# Search over thickness of a film with (11-20) faces for a target ionisation energy of YScAlN3 (P3m1)

Which thickness of a film with (11-20) faces gives YScAlN3 (P3m1) an ionisation energy of 3.484 eV, to within 0.010 eV? This is determined by calculations with PBEsol in VASP. The available settings are 4.8, 6.4, 8 and 9.5 Å, and runs at any other setting are not possible.

At 8 Å, the result is 3.212 eV. Since one run cannot show the direction, and the value is below the target, the next run is at 9.5 Å. It yields 3.206 eV.

The last step went in the wrong direction, so the next run is at 6.4 Å, on the other side. It gives 3.408 eV. Not yet far enough. The search continues to 4.8 Å, where the result is 3.478 eV. This is within the tolerance, and the search ends after four runs.